Finding a wanted density of states near the Fermi level among films that contain tungsten

In this section I look among 16 films that contain tungsten for one whose density of states near the Fermi level is 0.934 states/eV per atom, to within 0.030 states/eV per atom. Each candidate was calculated in turn with PBE, using CP2K.

From earlier calculations, the mean nearest-neighbour distance of each candidate is already known. I list these values in the following table.

| candidate | crystal structure | film | mean nearest-neighbour distance (Å) |
|---|---|---|---|
| WP2(010) | Cmc2_1 | 22.2 Å | 2.286 |
| WMoO4(010) | Cmmm | 10.5 Å | 1.955 |
| TaWSi4(010) | Cmmm | 8.0 Å | 2.549 |
| NbWO2(110) | – | 8 Å, W at the surface | 2.082 |
| Ta2WPN2(10-10) | – | 9 Å, P at the surface | 2.135 |
| TiW2(001) | Fmmm | 13.3 Å | 2.694 |
| TaAgW3(010) | Cm | 9.1 Å | 2.684 |
| Zr2Hf3W5C5(11-20) | – | 8 Å, Zr at the surface | 2.112 |
| ReW2(001) | Fmmm | 13.3 Å | 2.676 |
| NbWSi4(010) | P2_1/m | 4.6 Å | 2.551 |
| WSiGe(001) | Cmcm | 9.2 Å | 2.555 |
| K2WCl6(111) | Fm-3m | 5.8 Å | 2.588 |
| NbW2(001) | I4/mmm | 14.5 Å | 2.719 |
| WGe2(001) | I4/mmm | 8.3 Å | 2.696 |
| WSi2(100) | I4/mmm | 8.1 Å | 2.563 |
| WMo(010) | Cmmm | 6.7 Å | 2.687 |

For films that contain tungsten, previous results indicate that the density of states near the Fermi level is mostly higher when the mean nearest-neighbour distance is larger. This tells me which candidate to take next.

A first calculation, for Ta2WPN2(10-10), gives 0.545 states/eV per atom. Too low. The next choice is therefore NbWSi4(010), with a larger mean nearest-neighbour distance of 2.551 Å. Its result is 0.769 states/eV per atom. As the value is too low, I went on to TiW2(001), whose mean nearest-neighbour distance of 2.694 Å is larger. The calculation gives 1.052 states/eV per atom. A straight line through the last two results puts the target at a mean nearest-neighbour distance of about 2.634 Å. Of the remaining candidates, ReW2(001) comes nearest, at 2.676 Å, and it gives 0.929 states/eV per atom. I stop here, since this crystal meets the target of 0.934 states/eV per atom.